# A search of crystals that contain nickel by Debye temperature

I used PET-OMat-S in UPET to find which of 10 crystals that contain nickel reaches a Debye temperature of 446 K. The tolerance was 4 K, and each run covered one candidate. Earlier calculations give the mean nearest-neighbour distance of each candidate. Here they are:

| candidate | mean nearest-neighbour distance (Å) |
|---|---|
| Ti2CoNiGe2 (Pmn2_1) | 2.449 |
| NbIn2Ni9 (P4/mmm) | 2.595 |
| FeCoNi9Pt (P3m1) | 2.482 |
| NiRuSi2 (P2_1) | 2.374 |
| CoNi6 (C2/m) | 2.470 |
| Hf2NiCu (Amm2) | 2.650 |
| FeNiP (Pm) | 2.222 |
| Ni3Cu4 (C2/m) | 2.488 |
| ThNi2Si2 (I4/mmm) | 2.501 |
| CoNi2RuSi8 (P2/m) | 2.343 |

Earlier results for crystals that contain nickel show that those with a larger mean nearest-neighbour distance mostly have a lower Debye temperature. I used that to choose among the candidates. The first candidate is ThNi2Si2. Its Debye temperature comes out as 387 K. The value is too low. Next came Ti2CoNiGe2, with a smaller mean nearest-neighbour distance of 2.449 Å. That gives 443 K. This is the one. The search among the crystals stops here.